### Crystals of space group Imm2 that contain sulfur screened for a target Young's modulus

We search 12 crystals of space group Imm2 that contain sulfur for a Young's modulus of 39.47 GPa, within 2.00 GPa. Each candidate needs its own calculation. These use PET-OMat-S+D3(BJ) in UPET 0.3.1.

For each candidate, the formation energy is already known from previous calculations. The table collects them.

```
candidate	formation energy (eV/atom)
Cd5TeSeS3	-0.574
W2TeS3	-0.715
Zn2HgSe2S	-0.517
CsInP2S6	-0.585
Mg5TeSeS3	-1.284
Cd2HgTe2S	-0.314
Zn2BeSe2S	-0.752
WMo3S8	-0.997
Zn5Te2SeS2	-0.597
VReMo2S8	-0.952
Ba3SrS6	-1.788
ZnHg4Se3S2	-0.277
```

For crystals of space group Imm2 that contain sulfur, earlier results link two properties. A higher formation energy mostly comes with a lower Young's modulus. We pick candidates with this in mind.

We begin with Mg5TeSeS3, which gives 41.50 GPa. The result is above the target. The next candidate should have a higher formation energy. We take WMo3S8, whose formation energy is -0.997 eV/atom. It gives 92.15 GPa. Against the rule of thumb, WMo3S8 moved the result away from the target. So the formation energy does not explain everything. The search continues. We are above the target. Next is ZnHg4Se3S2, with a higher formation energy of -0.277 eV/atom. Its result is 41.47 GPa. This crystal meets the tolerance. The search ends after three runs.